The aim is to find the thickness of a hydrogen-capped film with (10-10) faces at which the band gap of SiC (wurtzite) reaches 3.48 eV, to within 0.04 eV. The band gap is calculated with RPBE in GPAW. The structures used had previously been relaxed with PBEsol. Calculations are available only at the following settings: 5.3, 8, 10.7 and 13.3 Å.

The first setting tried is 8 Å, and the value there is 3.00 eV.

The value is too low. As a single run gives no direction, a second is made at 10.7 Å, giving 2.77 eV.

Reversing direction, the next run is made at 5.3 Å, and gives 3.46 eV.

The result agrees with the target of 3.48 eV within the tolerance, so the search stops here.